## KTaSO2 (P4/mmm): finding the pressure that gives the wanted density

Goal for KTaSO2 (P4/mmm): find the pressure that gives a density of 6.39 g/cm³, to within 0.04 g/cm³. Runs are done in VASP at the PBE level. We can set up runs at 0, 5, 10, 15 and 20 GPa and at no other setting.

First run at 0 GPa: 5.81 g/cm³. So far the value is too low. Known from physics: pressure raises the density. Next run uses 5 GPa and gives 6.02 g/cm³. Drawing a straight line through the two latest results points to roughly 13.8 GPa. At 15 GPa, the nearest setting, the value is 6.37 g/cm³. Close enough to 6.39 g/cm³. Stopped after three runs.

Below are the runs, in the order they were done.

```
pressure (GPa)  density (g/cm³)
0                          5.81
5                          6.02
15                         6.37
```